A search was made for the strain along [11-20] under uniaxial stress at which the transverse strain of BaFe2S4 (P6_322) equals −0.3 % to within 0.1 %, using PBEsol as implemented in GPAW. Only the settings -2, -1, +1 and +2 % can be examined, as the runs are restricted to these values.

The search begins at −2 %, where the value is 0.6 %.

It is known that a crystal that is stretched in one direction usually shrinks across it. As the result so far was too high, the search continued with +1 %, yielding −0.3 %.

That result falls within the tolerance, which brought the search to an end.